For TaNbSi2 (R-3m), the aim is to find the pressure at which the lattice parameter a comes to 3.6032 Å within 0.0040 Å. Calculations with r2SCAN, carried out in VASP 6.6.1, settle the matter. Runs are possible at no settings other than 0, 4, 8 and 12 GPa, so the question can be answered only to within the spacing of this set.

A first calculation at 0 GPa yields 3.6318 Å. It is known that pressure usually shortens the lattice parameters. With the current value too high, this fixes the side on which the search must continue, and the run with 8 GPa returned 3.5782 Å. A straight line through the last two runs reaches the target at about 4.3 GPa. The nearest available setting is 4 GPa, which gives 3.6038 Å. This meets the target 3.6032 Å within the tolerance, which concludes the search after three runs.